## Setting the mean nearest-neighbour distance of Ca5Ga2As6 (Pbam) through the choice of biaxial strain in the (100) plane

The aim is the biaxial strain in the (100) plane that brings the mean nearest-neighbour distance of Ca5Ga2As6 (Pbam) to 2.641 Å, within 0.003 Å. Calculations with PET-OMAD-S in UPET 0.3.1 answer this. Calculations are available only at -2.4, -1.2, 0, +1.2 and +2.4 %.

A first run at 0 % gives 2.673 Å. As stretching a crystal usually moves its atoms apart and the result so far is too high, the search moves to -2.4 %, giving 2.642 Å. This meets the target within tolerance, which ends the search.